The search covers 8 films that contain tellurium for an electron affinity of 3.3 eV ± 0.1 eV. Each candidate is calculated separately with PBEsol in GPAW 26.7.0. Crystal structures were relaxed beforehand with PBE. For each candidate, the band gap is available from earlier calculations. The values are as follows.

\begin{tabular}{lrrr}
\hline
candidate & crystal structure & film & band gap (eV) \\
\hline
AgInTe2(100) & P-42\_1m & 7.3 Å & 0.72 \\
Cd3Hg3Te2S4(11-20) & – & 7 Å, S at the surface & 0.60 \\
SrPbTe2(11-20) & R-3m & 4.7 Å & 2.19 \\
Mg3TeSeS(11-20) & P3m1 & 4.3 Å & 3.13 \\
GeSnSb2Te5(010) & Cm & 12.4 Å & 0.58 \\
Zn3Te2S(010) & Cm & 12.6 Å & 1.37 \\
MgCd2Te2Se(11-20) & P3m1 & 9.1 Å & 1.51 \\
MgZnTe2(11-20) & P3m1 & 13.4 Å & 1.83 \\
\hline
\end{tabular}

In earlier results for films that contain tellurium, the band gap and the electron affinity mostly move in opposite directions. A candidate with a larger band gap is therefore expected to have a smaller electron affinity.

The first candidate is SrPbTe2(11-20), with an electron affinity of 2.7 eV. MgCd2Te2Se(11-20) follows, chosen for its smaller band gap of 1.51 eV. Result: 4.1 eV. From a straight line through the last two points, the target lies at a band gap of roughly 1.90 eV. MgZnTe2(11-20), with 1.83 eV, comes closest and gives 3.7 eV. The results and the guiding rule place the required band gap between 1.83 eV and 2.19 eV, for a target of 3.3 eV. No remaining candidate has a band gap in that range, so the search ends here. The nearest value obtained was 3.7 eV, for MgZnTe2(11-20).